Search over share of S replaced by Se for the wanted lattice parameter a of NbS (WC type)

For NbS (WC type), we are looking for the share of S replaced by Se that gives a lattice parameter a of 3.2689 Å within 0.0040 Å. Each run is a PET-OMAD-S calculation in UPET. Only 0, 25, 50, 75 and 100 % are open to us as settings for the runs.

Starting from 50 %, we get 3.3284 Å. That is too high, and one run doesn't tell us which way to go, so we tried 25 % next. It gives 3.3043 Å.

We are heading the right way and need to go further, so the next run is at 0 %. It comes out at 3.2671 Å. This is close enough to the target of 3.2689 Å, and we stop after three runs. If we interpolate between the runs, a value of exactly 3.2689 Å corresponds to about 1.2 %.

For reference, the full set of runs follows in the order they were carried out.

| share replaced (%) | a (Å) |
|---|---|
| 50 | 3.3284 |
| 25 | 3.3043 |
| 0 | 3.2671 |